### Crystals that contain phosphorus: selection by minimum direct gap

Among 9 crystals that contain phosphorus, one is sought whose minimum direct gap lies within 0.1 eV of 0.4 eV. The minimum direct gap is obtained candidate by candidate from WC calculations in GPAW. The following table gives, for each candidate, the formation energy as found in earlier calculations.

| candidate | structure | formation energy (eV/atom) |
|---|---|---|
| Mg4PI5 | P-62m | -0.973 |
| KPH2SeO3 | Cm | -1.490 |
| GaBP2 | P3m1 | -0.123 |
| GaBP2 | P-4m2 | -0.184 |
| BPO4 | I-4 | -2.337 |
| Cd2Ge2AsP3 | C2 | -0.088 |
| Li2AgPSe4 | I-42m | -0.511 |
| AlGaB2P4 | P-42m | -0.226 |
| Al3AsP2 | P3m1 | -0.549 |

For crystals that contain phosphorus, earlier calculations indicate that the minimum direct gap is mostly smaller where the formation energy is higher. The selection of candidates follows this trend. The search begins with Li2AgPSe4, which gives 1.5 eV. The result exceeds the target. The next candidate is therefore GaBP2 (P3m1), whose formation energy is higher at -0.123 eV/atom, and it yields 0.9 eV. With the result above the target, Cd2Ge2AsP3 follows, having a formation energy of -0.088 eV/atom, which is higher. Its result is 0.5 eV. As the value meets the target of 0.4 eV within the tolerance, the search ends with this crystal.